The question is at which biaxial strain in the (110) plane the minimum optical phonon frequency of Si3Sn (P-4m2) reaches 79.8 cm⁻¹, within 0.6 cm⁻¹. Calculations with GFN1-xTB in tblite are used to answer it. Runs can be carried out at -1, 0, +1 and +2 %, and at no other setting.

A first run at 0 % gives 73.4 cm⁻¹.

The result lies below the target. A single run gives no direction, so the next run is at +1 %. This yields 77.0 cm⁻¹.

Fitting a straight line through the last two runs suggests about +1.8 %. At +2 %, the nearest available setting, the value is 79.9 cm⁻¹.

This result is within the tolerance. No further run is needed.